At what pressure does the band gap of CdZnS2 (P-4m2) equal 1.66 eV to within 0.01 eV? This is determined by PBE calculations in Elk. Crystal structures were relaxed beforehand with PBEsol. Only the settings 0, 1.5, 3 and 4.5 GPa can be computed.

The search begins at 0 GPa, where the value obtained is 1.50 eV. An extreme setting was used first and gave a value below the target. The search is thus confined to the settings on the opposite side, of which 1.5 GPa is taken next. It yields 1.56 eV. A straight line through the last two runs reaches the target at about 4.0 GPa. The nearest available setting is 4.5 GPa, which gives 1.66 eV. The deviation from 1.66 eV is within the tolerance. The search is complete after three runs.

All runs described above are listed below in the order in which they were made.

```
pressure (GPa)	band gap (eV)
0	1.50
1.5	1.56
4.5	1.66
```